**Screening crystals that contain germanium by band gap**

Which of 14 crystals that contain germanium has a band gap of 1.71 eV, to within 0.09 eV? The band gap is calculated for one candidate at a time, with vdW-DF-cx in SIESTA. We already know the mean atomic mass of all the candidates. The values are listed below.

```
candidate	mean atomic mass (u)
GeSe (NiAs type)	75.80
GeO2 (P6_422)	34.88
GeS2 (Pa-3)	45.58
Ge2SiN4 (I-42d)	32.77
SiGe2 (I-4m2)	57.78
ZrGeO4 (P-4m2)	37.98
Si7Ge (P-4m2)	33.65
HfW2GeO8 (Immm)	62.23
LaIrGe (I4_1md)	134.59
In2Ge2O7 (C2/m)	44.26
CoGe (P2_13)	65.78
MgGeO2 (Cmc2_1)	32.23
GeSn (zinc blende)	95.67
ScGe2SbTe5 (P3m1)	105.55
```

Previous work on crystals that contain germanium shows that a higher mean atomic mass mostly comes with a smaller band gap, which gives us a sensible order in which to try the candidates. Our first candidate, HfW2GeO8, gives 0.00 eV. The result is below the target, so we move to a crystal with a lower mean atomic mass. We choose MgGeO2 (32.23 u), which gives 1.69 eV. As this falls within the tolerance, the search ends with this crystal, after two runs in total.